# The electron affinity of films that contain oxygen and the search for a target value

The question is which of 9 films that contain oxygen reaches an electron affinity of 4.007 eV, with a tolerance of 0.100 eV. r2SCAN calculations in VASP test one candidate at a time. The calculations start from structures already relaxed with PBEsol.

Each candidate's band gap is known from earlier calculations and appears in the following table.

```
candidate         crystal structure                     film  band gap (eV)
Ag6TeO6(11-20)                  R-3                   10.3 Å          0.532
CdO(110)                zinc blende                    9.0 Å          0.745
Sc2TeSeO(11-20)                 R3m                    3.7 Å          1.761
Li9AgO5(311)                      –  14 Å, Ag at the surface          1.259
Mg3Zn2O5(001)                  Immm                   15.0 Å          1.838
MgO(110)                  rock salt                   14.9 Å          2.686
Li2PdO2(010)                   Immm                    7.6 Å          1.366
V2O5(010)                      Pmmn                   17.3 Å          1.302
Ca3Mo3Se4O8(001)                  –   8 Å, Se at the surface          1.162
```

Earlier results for films that contain oxygen link band gap and electron affinity: where the band gap is larger, the electron affinity is mostly smaller. This rule guides the search.

1. Ag6TeO6(11-20) comes first. Its electron affinity is 4.653 eV.
2. The result is too high. Next is CdO(110), whose band gap is larger at 0.745 eV, and it gives 5.088 eV.
3. With CdO(110), the result moves away from the target despite its band gap. The rule of thumb is only a guide, and the search continues. Since the value is too high, V2O5(010) follows, with its larger band gap of 1.302 eV. The result is 5.616 eV.
4. Against expectation, the value for V2O5(010) moves off target. Other factors besides band gap play a part, and the search goes on. Since the value is too high, Sc2TeSeO(11-20) follows, with its larger band gap of 1.761 eV. The result is 4.074 eV.

Its result matches the target of 4.007 eV within the tolerance, and the search stops after four runs.